Screening crystals of three elements for a target volume per atom

To find which of 8 crystals of three elements has a volume per atom of 19.96 Å³ within 0.20 Å³, I calculated the volume per atom for one candidate at a time with PBE+U in VASP.

The mean atomic mass of each candidate, known in advance, is listed here.

| candidate | structure | mean atomic mass (u) |
|---|---|---|
| Pr2EuSe4 | I-42d | 107 |
| NiCu4F7 | F-43m | 37 |
| CaEu4O5 | I4/m | 73 |
| Fe3AgF10 | Cc | 33 |
| Gd2Ga7Au | P4mm | 100 |
| GdPd3As2 | C2/m | 104 |
| GdRh6Si4 | P-6m2 | 81 |
| LiMnF5 | C2/c | 22 |

A rule of thumb from earlier work on crystals of three elements: where the mean atomic mass is higher, the volume per atom is mostly larger. This guides the choice here.

1. For Fe3AgF10, the first one tried, the volume per atom is 15.73 Å³.
2. The result is below the target, so I moved to a crystal with a higher mean atomic mass, namely CaEu4O5 (73 u). That gives 16.65 Å³.
3. To bring the value up, the next candidate needs a higher mean atomic mass. That is Gd2Ga7Au, with 100 u, which gives 20.06 Å³.

So this crystal is the one, found after three runs.